Among 12 crystals of space group P-4m2, we look for a band gap of 4.31 eV. Anything within 0.10 eV will do. The band gap comes from r2SCAN0 calculations in VASP, done for one candidate after another. Before these calculations, each structure was relaxed with PBE. The table below lists the mean atomic mass of each candidate. These values are already known.

```
candidate	mean atomic mass (u)
HfVO4	48.9
HfSnO4	60.2
SiPbC2	64.8
Be2SeS	32.3
Al2SbAs	62.7
ZrHfO4	55.6
Ga2SbAs	84.0
SiSnC2	42.7
Ti2Pt2SiGe	97.8
GaAlSb2	85.1
NbAlO4	30.6
GeSiC2	31.2
```

Here a rule from crystals of space group P-4m2 helps. As the mean atomic mass goes up, the band gap mostly goes down in these crystals. We choose accordingly.

The first candidate is SiPbC2. Its band gap comes out at 2.52 eV. To bring the value up, the next candidate has a lower mean atomic mass: SiSnC2 (42.7 u). The result is 2.75 eV. With the result below the target, the search moved to NbAlO4, whose mean atomic mass is lower at 30.6 u, and obtained 4.56 eV. Fit a straight line to the last two points. The target falls at a mean atomic mass of roughly 32.3 u. We pick Be2SeS (32.3 u), the nearest one left. We get 4.38 eV. This crystal meets the target, 4.31 eV, and we stop after four runs.